Target for this search: an electron affinity of 3.879 eV for CdI2 (single layer), within 0.006 eV, set by choosing the biaxial strain in its plane. The runs are done with PBEsol in GPAW. At present, the calculations can be carried out at 0, +1, +2 and +3 % only.

A first run at 0 % comes out at 3.831 eV. Too low at the extreme setting means the remaining settings are all on one side. The next run uses +1 % and returns 3.861 eV. The linear estimate through the last two points is about +1.6 %. At +2 %, the nearest setting available, the result is 3.891 eV. Neither +1 % nor +2 % is close enough, although these neighbouring settings give results on either side of 3.879 eV. Of the two, +2 % is closer, at 3.891 eV. A linear estimate between them reaches the target at roughly +1.6 %.